The biaxial strain in the (100) plane at which HfTi2VS8 (Pmmm) reaches the density I was after

For HfTi2VS8 (Pmmm), I searched for the biaxial strain in the (100) plane that sets its density to 3.927 g/cm³, within 0.008 g/cm³, using PBE in the unnamed plane-wave code. Only the following settings could be computed: -2, -1, 0, +1 and +2 %.

I began with 0 %, which gives 3.967 g/cm³. So far the value was too high. It is well established that stretching a crystal usually lowers its density, so the next setting to try was +1 %, and it gave 3.933 g/cm³. This falls within the tolerance, and I stopped there.